Screening crystals of space group Pm that contain sulfur for a target minimum direct gap

Among 9 crystals of space group Pm that contain sulfur, which one has a minimum direct gap of 1.124 eV to within 0.020 eV? I find out by calculating candidates one by one with r2SCAN, in GPAW. The structures used here had been relaxed beforehand with rev-vdW-DF2, not with the method of the calculations themselves. Known beforehand is the mean atomic mass of each candidate. It is listed here.

| candidate | mean atomic mass (u) |
|---|---|
| Pb8Te2Se5S | 146.2 |
| SnPbSeS | 109.2 |
| Ge8Te2Se5S | 78.9 |
| Ge5Sn3Se5S3 | 75.6 |
| Sn4SeS3 | 81.2 |
| Sn4Se3S | 93.0 |
| Ge4SeS3 | 58.2 |
| Ge4Se3S | 69.9 |
| Pb4Te2SeS | 149.4 |

Among crystals of space group Pm that contain sulfur, a higher mean atomic mass has mostly gone with a smaller minimum direct gap in earlier results. I let this guide which candidate to try.

1. Beginning with Ge4SeS3, I get 1.350 eV.
2. That is too high, so I turn to a crystal with a higher mean atomic mass: Sn4SeS3, whose mean atomic mass is 81.2 u. It gives 1.126 eV.

With this result the crystal matches the target, and I stop.